To find which of 13 crystals that contain carbon reaches a density of 4.535 g/cm³ within 0.400 g/cm³, candidates are calculated in turn with rev-vdW-DF2 in CP2K. The mean atomic mass of each candidate is known beforehand and appears in the table below.

| candidate | mean atomic mass (u) |
|---|---|
| CdCN2 (R-3m) | 38.11 |
| Ta2NbC3 (P-3m1) | 81.81 |
| SiSnC2 (Pmm2) | 42.70 |
| Hf2TaC3 (Immm) | 95.66 |
| Ge2Sn5C5 (P3m1) | 66.57 |
| Zr4Ge3Pb4C5 (P3m1) | 91.98 |
| Ba3Zr3In2C2 (P-4m2) | 93.93 |
| Hf4Ta2NbC7 (C2/m) | 89.49 |
| Hf2CN (R-3m) | 95.75 |
| SiC3 (P-4m2) | 16.03 |
| HfTiC2 (R3m) | 62.59 |
| Si5GeC4 (P3m1) | 26.11 |
| Ta3NbC4 (Cmmm) | 85.47 |

Earlier results for crystals that contain carbon show that those with a higher mean atomic mass mostly have a higher density. This trend guides the choice of the next candidate.

The first calculation, for Ta3NbC4, yields a density of 12.845 g/cm³. The value is above the target. The next candidate therefore has a lower mean atomic mass: Si5GeC4, at 26.11 u, gives 3.423 g/cm³. A straight line through the last two results puts the target at a mean atomic mass of about 33.12 u. Of the candidates left, CdCN2 (38.11 u) comes nearest, and it gave 4.673 g/cm³. This is the crystal the search was looking for, so no further candidates need to be checked.